Among 11 films with (110) faces that contain nitrogen, I looked for one with a surface energy of 1.919 J/m² (within 0.040 J/m²), calculating candidates one by one with PBEsol in Quantum ESPRESSO 7.5. The mean nearest-neighbour distance of each candidate is known from earlier calculations and is listed below.

```
candidate        crystal structure    film  mean nearest-neighbour distance (Å)
HfTi2CN2(110)               I4/mmm   8.8 Å                               2.0691
HfTi2N3(110)                I4/mmm   4.3 Å                               2.0760
InAlN2(110)                  I-42d  10.0 Å                               1.9223
Ti2CN(110)                  P4/mmm  10.6 Å                               2.0628
Ti3Nb2N5(110)               I4/mmm   8.6 Å                               2.0650
Y2Sc2InN5(110)                I4mm   4.7 Å                               2.1893
Sc4AlN5(110)                  I4/m   4.9 Å                               2.0335
InN(110)               zinc blende  14.1 Å                               2.1247
YScN2(110)                  P4/mmm  14.1 Å                               2.2509
ZrHf2Ti2N5(110)             I4/mmm   4.4 Å                               2.1267
ZrTaCN(110)                 P4/mmm   4.5 Å                               2.1489
```

Earlier results for films with (110) faces that contain nitrogen show that those with a larger mean nearest-neighbour distance mostly have a lower surface energy, and this is used to guide the choice of candidates.

Starting with Ti3Nb2N5(110), the result is 1.392 J/m². That is too low, so the next candidate should have a smaller mean nearest-neighbour distance: InAlN2(110), at 1.9223 Å. It gave 1.935 J/m². This is the crystal in question, and the search ends after two runs.